For Sn4P3 (R-3m), the strain along [11-20] under uniaxial stress is sought at which the volume per atom amounts to 24.804 Å³, with a tolerance of 0.010 Å³. Calculations with rev-vdW-DF2 in CP2K serve to find it. The settings open to calculation are restricted to -0.75, 0, +0.75 and +1.5 %.

The first run, at 0 %, gives 24.882 Å³. The value obtained so far is too high. Since stretching a crystal usually gives it more volume, the next run is made at −0.75 %, which gives 24.797 Å³. Since this falls within the tolerance, the search is complete, two runs having been made.